For HfSnO4 (I4_1/a), we look for the pressure that brings the density to 9.379 g/cm³, to within 0.020 g/cm³, using r2SCAN calculations in VASP. Runs can be done only at 0, 4, 8 and 12 GPa, and at no other settings.

Run one is at 8 GPa and comes out at 9.221 g/cm³. The value so far is too low. Since pressure raises the density, the next run uses 12 GPa, which gives 9.374 g/cm³. This is close enough to 9.379 g/cm³, and the search ends.